# Screening crystals of the NiAs type for a given transverse speed of sound

Using PBEsol in Quantum ESPRESSO, we calculate the transverse speed of sound of 14 crystals of the NiAs type one by one until a value of 3.4 km/s, within 0.1 km/s, is found.

Earlier calculations provide the mean nearest-neighbour distance of each candidate, listed as follows.

| candidate | mean nearest-neighbour distance (Å) |
|---|---|
| NbP | 2.514 |
| TiAs | 2.579 |
| SiGe | 2.605 |
| NbC | 2.223 |
| TiAl | 2.831 |
| CdS | 2.719 |
| SiC | 2.028 |
| MoP | 2.440 |
| TaN | 2.220 |
| AuSn | 2.813 |
| VP | 2.369 |
| AlRh | 2.559 |
| PbS | 2.970 |
| ZrN | 2.311 |

Earlier results for crystals of the NiAs type show that those with a larger mean nearest-neighbour distance mostly have a lower transverse speed of sound. This guides the choice of candidates.

1. The first candidate is ZrN, with a calculated transverse speed of sound of 4.6 km/s.
2. Since the result exceeds the target, the next candidate has a larger mean nearest-neighbour distance. This is NbP (2.514 Å), which gives 4.2 km/s.
3. Linear estimation from the last two results points to a mean nearest-neighbour distance of about 2.920 Å. We take PbS, whose mean nearest-neighbour distance of 2.970 Å is the closest available, and obtain 1.9 km/s.
4. The linear estimate from the last two results places the target near a mean nearest-neighbour distance of 2.673 Å. The closest remaining candidate is CdS, at 2.719 Å, which yields 1.6 km/s.
5. The value for CdS lies further from the target than expected from the mean nearest-neighbour distance. This shows that the mean nearest-neighbour distance is not all that counts. The search proceeds. To raise the result, we select TiAs, with a smaller mean nearest-neighbour distance of 2.579 Å. Its value is 3.4 km/s.

It is the crystal that was looked for, and the search ends here.